Searching crystals that contain titanium for a chosen formation energy

We look for a formation energy of -1.429 eV/atom, within 0.100 eV/atom, among 13 crystals that contain titanium. Each candidate is calculated separately. The method is PBE, the program GPAW 26.7.0.

The mean nearest-neighbour distance of every candidate is known from earlier calculations. Here they are.

| candidate | mean nearest-neighbour distance (Å) |
|---|---|
| TiTaSi2 (P2_1/m) | 2.500 |
| Ca2ZrTiO6 (I4/m) | 2.080 |
| HfTi2Pb3O9 (Pmm2) | 2.032 |
| TiNbVN3 (Imm2) | 2.103 |
| HfTiC2 (R-3m) | 2.235 |
| Ti2SiTe6 (C2/m) | 2.750 |
| SrTi2PbO6 (P4mm) | 2.024 |
| TiNbAl2 (P4/mmm) | 2.835 |
| TiVO4 (Cmmm) | 1.940 |
| HfTiSi2 (Pmn2_1) | 2.538 |
| Ti2CdHg (Heusler) | 2.902 |
| ZrTi2Nb2N5 (Cm) | 2.134 |
| HfTi2O6 (C2) | 1.837 |

Earlier results for crystals that contain titanium show a pattern. Those with a larger mean nearest-neighbour distance mostly have a higher formation energy. We use this to choose the next candidate.

First we calculate HfTi2Pb3O9. Its formation energy is -2.351 eV/atom. The value is below the target. Next comes HfTiC2, whose mean nearest-neighbour distance is larger at 2.235 Å. The result is -0.887 eV/atom. Linear estimate puts the mean nearest-neighbour distance at about 2.160 Å, so ZrTi2Nb2N5 (2.134 Å) is next. It gives -1.426 eV/atom. It is within the tolerance, so the search ends with this crystal.